At which pressure does the volume per atom of Zn2Cd3HgTe6 (P3m1) come to 29.525 Å³, within 0.200 Å³? Calculations with PET-MAD-S 1.6, performed in UPET, are used to answer this. Calculations are available only at the following settings: 0, 1.5, 3, 4.5 and 6 GPa.

The starting point is 0 GPa. The result there is 32.979 Å³. With the result too high, the next setting is chosen on the side indicated by physics: pressure lowers the volume per atom. The run at 1.5 GPa returns 31.865 Å³.

A straight line through the last two runs reaches the target at about 4.7 GPa. The nearest available setting is 4.5 GPa, which gives 30.125 Å³. Drawing a straight line through the two most recent results gives an estimate of about 5.5 GPa. At 6 GPa, the nearest setting available, the value is 29.419 Å³. This meets the tolerance, and the search is complete after four runs.